Goal: find, among 10 point defects in crystals that contain carbon, a crystal whose defect formation energy is within 0.30 eV of 2.64 eV. The defect formation energy of each candidate is calculated separately with PBEsol in VASP 6.6.1.

Earlier calculations already provide the outward shift of the neighbours for each candidate. These values are:

| candidate | crystal structure | defect | mean outward shift of neighbours (Å) |
|---|---|---|---|
| ZrTaC2 | R-3m | C vacancy, cell of 27 atoms | 0.08 |
| Sr2Sc2As2C | P-6m2 | Sr vacancy, cell of 27 atoms | 0.15 |
| TiTaAlC | P-3m1 | Al-on-C antisite (next to 6 Ti), cell of 32 atoms | 0.25 |
| Ti2Si3C5 | R3m | Ti vacancy (site 1 of 2), cell of 39 atoms | 0.08 |
| TiMo3CN3 | P3m1 | Mo vacancy (site 2 of 3), cell of 31 atoms | 0.08 |
| Si3Ge2C | P3m1 | Ge-on-Si antisite (next to 1 C), cell of 24 atoms | 0.05 |
| Si3GeSnC3 | P3m1 | Ge vacancy, −1.5% biaxial strain in the (0001) plane, cell of 31 atoms | -0.40 |
| Al3InC3 | P-6m2 | Al-on-In antisite, cell of 28 atoms | -0.19 |
| ZrHf7C4N4 | Fmm2 | C vacancy (site 1 of 2), cell of 31 atoms | 0.08 |
| NbVC | P3m1 | C vacancy, cell of 26 atoms | 0.07 |

Within point defects in crystals that contain carbon, earlier results link a larger outward shift of the neighbours to a higher defect formation energy in most cases. Candidates are chosen with this in mind.

1. We start with the Ti vacancy in Ti2Si3C5: 7.34 eV.
2. Since the value is above the target, the next candidate has a smaller outward shift of the neighbours: the Al-on-In antisite in Al3InC3 at -0.19 Å, giving -0.69 eV.
3. Too low. Next is the Ge-on-Si antisite in Si3Ge2C, whose outward shift of the neighbours is larger at 0.05 Å. Result: 0.46 eV.
4. That is too low, so a crystal with a larger outward shift of the neighbours comes next: the C vacancy in NbVC, with an outward shift of the neighbours of 0.07 Å. It gives 2.63 eV.

This value matches the target of 2.64 eV within the tolerance, so the search ends with this crystal.